We ask which of 12 crystals that contain gallium has a formation energy of -0.741 eV/atom, within 0.100 eV/atom. We compute the formation energy for one candidate at a time with PBE+U in VASP. For each candidate, the volume per atom is known from previous calculations. These values are shown below.

| candidate | volume per atom (Å³) |
|---|---|
| GaNi2BiO6 (R3) | 11.26 |
| Li2GaCoF7 (Imma) | 12.06 |
| GdAlGa6Ag3 (R-3c) | 19.07 |
| GdGaPd (Pbcm) | 20.51 |
| Gd3GaO6 (Cmc2_1) | 14.26 |
| MnGa3Fe2O9 (Cmcm) | 10.89 |
| Gd2GaRu2 (Cmce) | 20.73 |
| Mg2Mn9GaO16 (R3m) | 11.44 |
| Ga3CoO6 (R3) | 9.76 |
| Mn2GaInO5 (P6_3/mmc) | 13.04 |
| Gd3Ga3CoPd2 (P-6) | 19.72 |
| EuGa3Pd (Cmcm) | 20.48 |

Earlier results for crystals that contain gallium show that a larger volume per atom mostly goes with a higher formation energy. This trend guides the choice of candidates.

The search begins with Ga3CoO6. Its formation energy is -1.972 eV/atom.

The result is too low. We therefore pick a crystal with a larger volume per atom: Gd3GaO6, at 14.26 Å³. It gives -3.495 eV/atom.

Gd3GaO6 does not follow the trend. Its result moves away from the target, so the volume per atom is not the sole guide. The search goes on. Since the value is below the target, we try Gd2GaRu2, with a larger volume per atom of 20.73 Å³. This gives -0.392 eV/atom.

A linear estimate from the last two results suggests a volume per atom near 20.00 Å³. The closest remaining candidate is Gd3Ga3CoPd2, with 19.72 Å³. Its result is -0.687 eV/atom.

The search is complete after four runs, as this crystal meets the target within the tolerance.